### Crystals that contain indium screened for volume per atom

The task is to find which of 11 crystals that contain indium has a volume per atom of 13.281 Å³, within 0.700 Å³. The volume per atom is calculated for one candidate at a time with PBE in CP2K. Known values of the mean atomic mass for all candidates are given in the following table.

```
candidate,structure,mean atomic mass (u)
In2Bi,cubic Laves,146.21
YSc4In3N8,Pm,45.33
In2B3As4N,R3m,57.58
Al2InSbP2,I-4m2,58.75
ScIn3O6,R3,48.54
Ga2InSbP2,Imm2,73.00
Al2In3Sb4As,R3m,96.04
YAlInP3,I4mm,53.94
GaInN2,R3m,53.14
Ga3In2As4N,R3m,75.25
Al2GaInP4,P-4m2,45.30
```

Among crystals that contain indium, a higher mean atomic mass has mostly been found together with a larger volume per atom in earlier results. This trend is used to select candidates. The search starts with YSc4In3N8, which gives 12.571 Å³. Since the value is below the target, ScIn3O6 is chosen next for its higher mean atomic mass of 48.54 u. It yields 13.066 Å³. With this result the target of 13.281 Å³ is met. This is the crystal sought.